Among 10 crystals of space group I-42m, the aim is one with a maximum atomic spin moment of 2.29 μB, within 0.07 μB. Candidates are calculated one after another with r2SCAN in GPAW 26.7.0.

The volume per atom for each candidate, from earlier calculations:

| candidate | volume per atom (Å³) |
|---|---|
| SrCaRu2O6 | 11.774 |
| CoCu2SiS4 | 17.665 |
| Cu2SiO4 | 11.503 |
| BaCaRu2O6 | 12.265 |
| MnCu2SnSe4 | 23.758 |
| FeCu2SnS4 | 19.759 |
| CoCu2PbSe4 | 23.397 |
| CaRu2PbO6 | 11.887 |
| CoCu2SnSe4 | 22.710 |
| CoCu2GeTe4 | 26.430 |

Earlier results for crystals of space group I-42m show that those with a larger volume per atom mostly have a larger maximum atomic spin moment. I used this to choose the candidates. First candidate: FeCu2SnS4, giving 3.25 μB. That is too high, so the next candidate has a smaller volume per atom: BaCaRu2O6, at 12.265 Å³. It gives 1.43 μB. The result is below the target, so I took CoCu2SiS4, with a larger volume per atom of 17.665 Å³. It gives 2.29 μB. This is the crystal I was looking for, so the search ends here.